For TiO2 (Pbca), we are looking for the biaxial strain in the (010) plane that gives an in-plane stress of 2.115 GPa within 0.400 GPa. Each run is a PBEsol calculation in VASP 6.6.1. For now, the set of settings we can run is limited to -1.6, -0.8, +0.8 and +1.6 %.

Starting from +1.6 %, we get 4.268 GPa.
Our current value is too high, and more stretching needs more tensile stress. That tells us which side to search, so the next setting was +0.8 %, giving 2.146 GPa.
That is within the tolerance, so the search ends here after two runs.